## Matching a target minimum direct gap within a set of crystals that contain bismuth

This search examines 11 crystals that contain bismuth for a minimum direct gap of 2.2 eV, with a tolerance of 0.1 eV. Each candidate is calculated individually with HSE06, using the unnamed code. The geometries were taken from an earlier relaxation with PBE. The following table gives the known mean atomic mass for every candidate.

| candidate | structure | mean atomic mass (u) |
|---|---|---|
| Cs4TaBiCl12 | R-3m | 74.8 |
| ScAl2BiO6 | R32 | 40.4 |
| ScBiO3 | I4/mcm | 60.4 |
| AlBiO3 | R3c | 56.8 |
| InBiTeS2 | Imm2 | 103.1 |
| Cs4NbBiCl12 | R-3m | 69.9 |
| LiHf2BiO6 | P4/mmm | 66.9 |
| ZnSnBi2O6 | Cm | 69.8 |
| TaPb2BiO6 | Amm2 | 90.0 |
| YAl2BiO6 | R32 | 44.8 |
| AlBiO3 | R3m | 56.8 |

Since earlier results for crystals that contain bismuth show a smaller minimum direct gap mostly where the mean atomic mass is higher, the candidates are chosen with this in view. The first candidate is YAl2BiO6, with a calculated minimum direct gap of 3.7 eV. As the result exceeds the target, the next candidate should have a higher mean atomic mass. Cs4NbBiCl12, at 69.9 u, is chosen and yields 1.4 eV. A linear estimate from the two latest results gives a mean atomic mass of approximately 61.2 u. Of the candidates not yet calculated, ScBiO3 lies nearest at 60.4 u, and it yields 2.2 eV. This crystal therefore meets the target of 2.2 eV, and the search concludes after three runs.